### Finding a crystal with a set formation energy among crystals that contain silicon

The task is to find which of 11 crystals that contain silicon has a formation energy of -0.4711 eV/atom, within 0.1000 eV/atom. The formation energy is calculated one candidate at a time with PBEsol in ABINIT.

The table below lists the volume per atom for each candidate, as known from earlier calculations.

| candidate | volume per atom (Å³) |
|---|---|
| CaSi2 (CdI2 type) | 20.82 |
| Ti3SiGe4 (P-43m) | 23.66 |
| HfSiO4 (P-4m2) | 9.87 |
| SiGe2Sn3 (P3m1) | 28.08 |
| SnSiO4 (I-4) | 17.84 |
| Si3SnO8 (P-4m2) | 19.49 |
| Si5PbN8 (F-43m) | 9.34 |
| CoSi (zinc blende) | 15.90 |
| Hf2SiGeO8 (I-4) | 9.89 |
| HfRuSi (Pnma) | 15.52 |
| Ti3WSi4 (Pmm2) | 14.53 |

A helpful pattern from earlier work on crystals that contain silicon is that those with a larger volume per atom mostly have a higher formation energy. We can use that to decide which candidate to try.

Starting with HfSiO4, the calculated formation energy is -2.7319 eV/atom. That is too low, so the next candidate should have a larger volume per atom: CaSi2, with a volume per atom of 20.82 Å³. It gives -0.4113 eV/atom. That is close enough to -0.4711 eV/atom, so the search stops with this crystal.